# TaW (Cmme): choosing the biaxial strain in the (100) plane to reach a given Fermi velocity

Calculations with VASP at the r2SCAN level were used to find the biaxial strain in the (100) plane for which the Fermi velocity of TaW (Cmme) lies within 0.020 ×10⁵ m/s of 6.060 ×10⁵ m/s. I could run the calculations only at the following settings: -1, -0.5, 0, +0.5 and +1 %.

I began at 0 %, which gave 5.995 ×10⁵ m/s. Too low a value and no indication of direction led to a second run, at −0.5 %, which yielded 6.069 ×10⁵ m/s. This falls within the tolerance, and the search was complete.